Finding the thickness of a film with (110) faces that gives SnSe2 (I-42d) a chosen band gap

We want the thickness of a film with (110) faces that brings the band gap of SnSe2 (I-42d) to 1.111 eV, to within 0.009 eV. Calculations with PBE in the unnamed code are used to find it. The workflow can run calculations only at 8.9, 13.4, 17.8 and 22.3 Å.

At 13.4 Å, the first calculation gives 1.170 eV. The value is too high. With only one run we cannot tell the direction, so we try 8.9 Å next and get 1.265 eV.

Moving that way made things worse, so the next run is at 17.8 Å, on the opposite side. It yields 1.114 eV. The result is within the tolerance, which ends the search.